Task: among 15 crystals that contain tin, find one with an effective electron mass of 1.61 mₑ ± 0.06 mₑ. Candidates are calculated one by one with PBEsol in the unnamed plane-wave code.

For reference, the band gap of each candidate, known from previous calculations, is tabulated here.

| candidate | band gap (eV) |
|---|---|
| Sr4SnPbO8 (C2/m) | 2.07 |
| TiSnPb2O6 (P4mm) | 2.23 |
| Cs4Sn4Br5Cl7 (Pm) | 2.73 |
| ZrTiSnPbO6 (R3m) | 2.04 |
| Mg2GeSnAs4 (I-4) | 0.59 |
| GeSn2N4 (Pm) | 0.48 |
| Mg2GeSnN4 (Pc) | 1.78 |
| Ti2SnO6 (C222) | 3.57 |
| Si3SnO8 (R3m) | 3.23 |
| Si2GeSnO8 (Pm) | 2.30 |
| Zr2HfSnSe2O6 (Fmm2) | 1.27 |
| In4SiSnO10 (Amm2) | 1.28 |
| Sn3CO8 (R3m) | 0.46 |
| BaZr2SnO6 (Pmm2) | 2.78 |
| ZrSi2SnO8 (P3m1) | 3.21 |

Previous results show that, for crystals that contain tin, the band gaps and effective electron masses mostly rise together: a larger band gap goes with a larger effective electron mass. The choice was made accordingly.

For Mg2GeSnAs4, taken first, the effective electron mass is found to be 0.06 mₑ. Too low. Next is Ti2SnO6, whose band gap is larger (3.57 eV). Result: 1.59 mₑ. This crystal is the one sought, and the search ends here.